The question addressed is at which biaxial strain in the (0001) plane the band gap of Si4SnC5 (P3m1) comes to 1.98 eV, within 0.02 eV. It is answered with GFN1-xTB calculations in tblite. Runs are possible only at the following settings: -3.6, -2.4, -1.2 and 0 %.

At 0 %, a value of 2.03 eV is obtained in the first run. -2.4 % was chosen next and gave 1.83 eV. It was selected because the first run, made at an extreme setting, gave a value that was too high, which leaves only the settings on one side.

A run at -1.2 % follows, as the target lies between the results at -2.4 % and 0 %. The value obtained is 1.95 eV. No setting gives a result within the tolerance. The target of 1.98 eV lies between the results for the neighbouring settings -1.2 % and 0 %, but neither is close enough. The closest is -1.2 %, with 1.95 eV. A straight line between the two results reaches 1.98 eV at about -0.7 %.